This section searches for the share of As replaced by Sb that brings the Debye temperature of GaAs (zinc blende) to 275.8 K, to within 3.0 K, using PBEsol calculations in VASP 6.6.1. Only the settings 0, 25, 50, 75 and 100 % are available for runs.

The result of the first run, at 100 %, is 252.9 K. The first run used a setting at one end of the available range, and its result was too low. Only settings on one side of it remain, so the next run uses 50 %, which gives 285.1 K. Following a straight line through the last two runs, the target lies near 64 %. The next run uses 75 %, the nearest setting, and gives 268.4 K. Between 50 % and 75 %, two neighbouring settings, the result passes the target of 275.8 K, yet neither run lands within the tolerance. The best available setting is 75 %, which gives 268.4 K. Joining the two results with a straight line suggests about 64 %.